Task: among 9 sheets that contain sulfur, find one with an energy above the bulk of 0.23 J/m² ± 0.01 J/m². Candidates are calculated one by one with r2SCAN+D3(BJ)-ATM in the unnamed plane-wave code. For reference, the mean nearest-neighbour distance of each candidate, known from previous calculations, is tabulated here.

<table>
<tr><th>candidate</th><th>form</th><th>mean nearest-neighbour distance (Å)</th></tr>
<tr><td>WSeS</td><td>3 layers</td><td>2.448</td></tr>
<tr><td>CaBiS2F</td><td>2 layers</td><td>2.498</td></tr>
<tr><td>NbSnS4</td><td>2 layers</td><td>2.475</td></tr>
<tr><td>Nb2PdSe2S4</td><td>2 layers</td><td>2.427</td></tr>
<tr><td>TiSnSe2S2</td><td>2 layers</td><td>2.513</td></tr>
<tr><td>VWS4</td><td>single layer</td><td>2.361</td></tr>
<tr><td>TaS2</td><td>5 layers</td><td>2.468</td></tr>
<tr><td>Sn2SeS3</td><td>2 layers</td><td>2.592</td></tr>
<tr><td>ZrHfS4</td><td>3 layers</td><td>2.546</td></tr>
</table>

For sheets that contain sulfur, a larger mean nearest-neighbour distance has mostly been found together with a lower energy above the bulk in earlier results. The next candidate was selected on this basis. TaS2 is calculated first: 0.33 J/m². Since the result is too high, ZrHfS4 follows, its mean nearest-neighbour distance being larger at 2.546 Å. It gives 0.27 J/m². To bring the value down, Sn2SeS3 is calculated (mean nearest-neighbour distance 2.592 Å, larger): 0.23 J/m². This crystal is the one sought, and the search ends here.